The question is at which strain along [11-20] under uniaxial stress the minimum direct gap of MoSe2 (P6_3/mmc) reaches 1.568 eV, to within 0.006 eV. Calculations with CP2K at the LDA level are used to answer it. Calculations are, however, available only at -1.5, -0.75, 0, +0.75 and +1.5 %, so the answer must be drawn from these settings alone.

We begin at 0 %, which gives 1.511 eV. The value falls short of the target. Since one run alone does not reveal the direction of change, a further calculation is performed at -0.75 %, yielding 1.540 eV. A linear estimate from the last two points places the target near -1.47 %, so the next run is at -1.5 %, the closest setting available. It gives 1.569 eV. The result lies within the tolerance, so no further runs are needed.

For reference, every run is gathered in the following table, arranged in the order in which it was made.

```
strain (%),minimum direct gap (eV)
0,1.511
-0.75,1.540
-1.5,1.569
```